The lattice parameter c of Ta2NbN3 (P-62m) is to reach 2.900 Å within 0.001 Å. The pressure needed is found by calculations with PET-MAD-S 1.6 in UPET. Of all settings, only 0, 2, 4 and 8 GPa can be used for runs.

At 0 GPa: 2.905 Å. It is known that pressure usually shortens the lattice parameters. With the value too high, this favours 4 GPa, which gives 2.893 Å. A straight line through the last two results points to about 1.7 GPa. The nearest setting, 2 GPa, gives 2.899 Å. That matches 2.900 Å within tolerance, and the search stops here, after three runs.

All runs, in the order made:

| pressure (GPa) | c (Å) |
|---|---|
| 0 | 2.905 |
| 4 | 2.893 |
| 2 | 2.899 |